Goal: a transverse speed of sound of 2.095 km/s (within 0.010 km/s) for NaBr (rock salt), reached by changing the share of Na replaced by Li. Calculations were done with PBE in VASP 6.6.1. Runs were only possible at 0, 25, 75 and 100 %.

Starting at 0 %, we obtained 1.905 km/s. After the first run at the end of the range gave too low a value, the only settings left were on one side of it. We ran 75 % next. The result was 2.095 km/s. With that, the target was met and the search was closed.